Which of 15 crystals of space group Cmm2 has a formation energy of -1.95 eV/atom, within 0.10 eV/atom? We calculated the formation energy for one candidate at a time with PBE in VASP.

Each candidate's mean atomic mass, already known, is given below.

\begin{tabular}{lr}
\hline
candidate & mean atomic mass (u) \\
\hline
Si5Sn2Pb & 73.1 \\
ZrHfSi2O8 & 37.8 \\
Al3GaAs2N2 & 41.1 \\
Si3Ge2SnC2 & 46.5 \\
TiTaW2 & 149.1 \\
Cu3AsSe2S2 & 61.0 \\
Ta3Ge2PbC2 & 114.9 \\
NbVMo2O8 & 38.6 \\
DyFe2Co2B & 67.1 \\
SiGe2Sn3C2 & 69.2 \\
Mn3Co4Ge6 & 64.3 \\
Hf3Ge2PbC2 & 114.0 \\
VCu3Se2S2 & 58.0 \\
NbSi3Ge2C2 & 43.3 \\
TiGeSn2O8 & 40.5 \\
\hline
\end{tabular}

Earlier results for crystals of space group Cmm2 suggest that the formation energy is mostly higher where the mean atomic mass is higher, and the search uses this as a guide. The first candidate is Ta3Ge2PbC2, with a formation energy of 0.48 eV/atom. Too high. A lower mean atomic mass should help, so NbVMo2O8 (38.6 u) comes next, giving -2.19 eV/atom. From the last two runs, a linear estimate points to a mean atomic mass of about 45.5 u. Si3Ge2SnC2, with 46.5 u, is closest among the rest and yields 0.37 eV/atom. A linear estimate from the last two points suggests a mean atomic mass near 39.3 u. The closest remaining candidate is TiGeSn2O8, at 40.5 u, giving -1.97 eV/atom. That identifies the crystal sought, and no further candidates are needed.